### Screening of crystals that contain aluminium by longitudinal speed of sound

Among 9 crystals that contain aluminium, a crystal with a longitudinal speed of sound of 9.2 km/s is sought, within a tolerance of 0.1 km/s. Each candidate is calculated in turn, with PBEsol in the unnamed plane-wave code.

The mean atomic mass is already known for every candidate and is listed below.

```
candidate,mean atomic mass (u)
Al2Se3 (Immm),58.18
YSc2Al2N5 (R-3m),30.28
AlInAsP (P3m1),61.92
Al2NiRh (P4/mmm),53.89
AlGaBiP (P3m1),84.16
Al2Ru3Mo3 (R32),80.63
Hf3AlC (Cmcm),114.89
Al4Ni3Ag (P4/mmm),48.98
AlInP2 (R3m),50.94
```

In earlier work on crystals that contain aluminium, crystals with a higher mean atomic mass have mostly shown a lower longitudinal speed of sound. The next candidate is chosen with this in mind.

1. The first calculation, for Hf3AlC, yielded 5.1 km/s.
2. The result falls short of the target. The next candidate is therefore Al4Ni3Ag, whose mean atomic mass is lower at 48.98 u. Its result was 6.2 km/s.
3. The value lies below the target. The next calculation was for YSc2Al2N5, which has a lower mean atomic mass (30.28 u), and the result was 9.1 km/s.

The result matches the target of 9.2 km/s, so this is the crystal that was looked for. The search took three runs.